# Target elastic constant C12 of GeO2 (rutile): determination of the required biaxial strain in the (001) plane

Sought is the biaxial strain in the (001) plane at which GeO2 (rutile) has an elastic constant C12 of 131.6 GPa, within 4.0 GPa. Calculations with PBEsol in Quantum ESPRESSO 7.5 are used. Only -1.5, -0.75, 0, +0.75 and +1.5 % are supported as settings for new runs.

The first run, at -1.5 %, gives 215.2 GPa. A result above the target was obtained at the very first setting, which lay at one end of the range. Only one direction was therefore left open, and -0.75 % was run next, giving 193.8 GPa.

A straight line through the last two runs reaches the target at about +1.43 %. The nearest available setting is +1.5 %, which gives 130.0 GPa. This is within the tolerance, and the search ends.